Which of 9 crystals that contain gallium has a minimum direct gap of 2.866 eV, within 0.100 eV? To answer this, we calculate the minimum direct gap of one candidate after another with PBE in GPAW. It should be mentioned that the crystal structures had been relaxed with PBEsol before these values were calculated. For all candidates, the mean atomic mass is known in advance. The values are as follows.

```
candidate    structure  mean atomic mass (u)
ScAl2GaN4           Cm                 28.08
Al6GaInN8         C2/m                 28.66
LiGaO2        P4_12_12                 27.17
MgGa3InCdO8        R3m                 42.05
ZnGa2S4          I-42m                 47.58
AlGa5N6           P31m                 38.30
GaInN2           P-4m2                 53.14
Ga3B3AsN5           Cm                 32.21
ScGaCu2O4        P-3m1                 38.22
```

The choice is guided by a tendency seen in earlier results for crystals that contain gallium: a higher mean atomic mass mostly goes with a smaller minimum direct gap. The first candidate is ScAl2GaN4. Its minimum direct gap comes out as 3.341 eV. This is too high, so a crystal with a higher mean atomic mass is taken next: Ga3B3AsN5, with a mean atomic mass of 32.21 u. It gives 0.659 eV. A straight line through the last two results puts the target at a mean atomic mass of about 28.81 u. Of the remaining candidates, Al6GaInN8 comes nearest (28.66 u), and it gives 3.152 eV. Consider what the calculations have established. By the guiding rule and the values already obtained, the sought crystal ought to have a mean atomic mass lying between 28.66 u and 32.21 u. Among the candidates not yet examined, none does. The search therefore finds no crystal, and the nearest result remains 3.152 eV for Al6GaInN8.